Finding the share of Sb replaced by As at which AlGaIn2Sb4 (Pmm2) has the required lattice parameter c

This section looks for the share of Sb replaced by As at which the lattice parameter c of AlGaIn2Sb4 (Pmm2) is 6.255 Å, within 0.020 Å. All runs use LDA in VASP 6.6.1. The accessible settings are limited to 0, 25, 50, 75 and 100 %, and no intermediate values can be run.

A first run at 100 % yields 5.830 Å. Because the opening run used the extreme setting and fell short of the target, the remaining options all lie on one side of it. Next in line is 75 %, with a result of 5.930 Å. Right direction, but not far enough yet. At 50 %, further along, the result is 6.061 Å. The last step went the right way but not far enough, so the next run is at 0 %, further on. It gives 6.265 Å. This is within the tolerance of the target, and the search ends. Between the runs, interpolation puts the point of exactly 6.255 Å at about 2.5 %.